For WSe2 (single layer), the mean nearest-neighbour distance depends on biaxial strain in its plane. Which value gives 2.517 Å, within 0.001 Å? GFN1-xTB calculations in tblite decide. The choice of settings is fixed. Calculations can be done at -1.2, 0, +1.2 and +2.4 %, and at no other values.

The first run, at 0 %, gives 2.523 Å. We know that stretching a crystal usually moves its atoms apart. The current value is too high. This points to −1.2 % as the next setting. The result is 2.517 Å. It meets the tolerance. In total the search took two runs.